Among 12 crystals of space group R3, we look for one with a band gap of 2.857 eV, within 0.100 eV, calculating the band gap with PBEsol in GPAW for one candidate at a time. All structures were taken from an earlier relaxation with PBE.

The table below gives the mean atomic mass of each candidate, which is known beforehand.

```
candidate	mean atomic mass (u)
Co3NiGe4	65.8
Li2TiWO6	34.2
Fe4Co3	57.2
Li2TaNbS6	48.0
Co3NiSi4	43.5
LuGa2InO6	52.5
Li2NbPS6	33.0
Fe2SnPbO6	53.4
Co3NiSn4	88.8
YSc2AlO6	30.2
Li2NbSbS6	42.1
Ag6MoSiO8	56.2
```

For crystals of space group R3, earlier results indicate that the band gap is mostly smaller where the mean atomic mass is higher. We rely on this when choosing candidates.

First in line is Ag6MoSiO8. Its band gap is 0.768 eV.

The value lies below the target, so we move to YSc2AlO6, whose lower mean atomic mass of 30.2 u should help. It gives 4.417 eV.

A straight line through the last two results puts the target at a mean atomic mass of about 41.3 u. Of the candidates left, Li2NbSbS6 comes nearest, with 42.1 u, and it gives 0.151 eV.

A linear estimate from the two latest results points to a mean atomic mass around 34.6 u, and Li2TiWO6 (34.2 u) is the nearest candidate still left. It gives 2.886 eV.

That result lies within the tolerance, which makes this crystal the one sought. The search took four runs in total.